At which biaxial strain in the (0001) plane does the mean nearest-neighbour distance of ZrMoN2 (P-6m2) reach 2.2411 Å, within 0.0010 Å? I answered this with SevenNet-l3i5 calculations in SevenNet 0.13.0. The only settings available for runs are 0, +1, +2 and +3 %.

I began with 0 % and got 2.2347 Å. The result so far is too low. Since stretching a crystal usually moves its atoms apart, I moved to +2 %, which gives 2.2479 Å.

Drawing a straight line through the last two results puts the target near +1.0 %. So next is +1 %, giving 2.2416 Å. The target of 2.2411 Å is met within the tolerance, and the search stops.